Finding the strain along [001] under uniaxial stress that gives Si4Ge5Sn (I-4) the wanted volume per atom

For Si4Ge5Sn (I-4), the volume per atom is to be brought to 21.806 Å³, within 0.020 Å³, by varying the strain along [001] under uniaxial stress. Calculations with LDA in CP2K supply the values. Results can be obtained at -1.6, -0.8, 0, +0.8 and +1.6 %, but not at intermediate settings.

Starting at 0 %, the calculation returns 21.712 Å³. It is established that stretching a crystal usually gives it more volume. With the value so far too low, the search continues at +1.6 %. The result is 21.876 Å³. A linear estimate from the last two results puts the target near +0.92 %. The closest setting available, +0.8 %, gives 21.793 Å³. This meets the tolerance. The search is complete.